Finding the biaxial strain in the (001) plane that gives Li2ZrO3 (C2/c) a chosen in-plane stress

This section searches for the biaxial strain in the (001) plane that gives Li2ZrO3 (C2/c) an in-plane stress of −2.40 GPa, within 0.20 GPa, using MACE-MPA-0 in MACE. The workflow can run calculations only at -1, -0.5, +0.5 and +1 %.

Our first setting is −0.5 %. The result is −1.12 GPa. The next run uses −1 %. It was chosen because the value so far is too high and because more stretching needs more tensile stress. The result is −2.28 GPa. That is close enough to −2.40 GPa to fall within the tolerance, and the search stops after two runs.